Which of 15 single layers that contain bromine has a minimum direct gap of 2.1 eV, give or take 0.1 eV? To answer this, we calculate the minimum direct gap of one candidate after another, using r2SCAN in VASP. Before starting, we gather the mean nearest-neighbour distance of each candidate from earlier calculations in the following table.

| candidate | mean nearest-neighbour distance (Å) |
|---|---|
| PbBr2 | 3.0565 |
| PbIBr | 3.1159 |
| HgGeBr6 | 2.5421 |
| TaIBrO | 2.3330 |
| CdIBr | 2.8865 |
| GeBr2 | 2.8228 |
| CdGeBr6 | 2.5371 |
| In2BrCl | 2.8701 |
| Mg2IBr3 | 2.6604 |
| Hf2BrN2Cl | 2.3447 |
| Zn3CdBr8 | 2.6465 |
| Ag2IBr | 2.7832 |
| In2IBr | 3.0492 |
| SnIBr | 3.0681 |
| CuBr | 2.4564 |

Among single layers that contain bromine, earlier results show that the minimum direct gap is mostly larger when the mean nearest-neighbour distance is larger, which gives us a sensible order in which to test the candidates.

Our first choice is Mg2IBr3. Its minimum direct gap is 4.2 eV. Too high. A crystal with a smaller mean nearest-neighbour distance should bring us closer, so we try TaIBrO with 2.3330 Å, which gives 1.4 eV. From the last two results, a linear estimate gives a mean nearest-neighbour distance of roughly 2.4149 Å. Among the candidates left, CuBr is nearest with 2.4564 Å. The result is 2.1 eV. This crystal is therefore the one we were looking for, and the search ends here.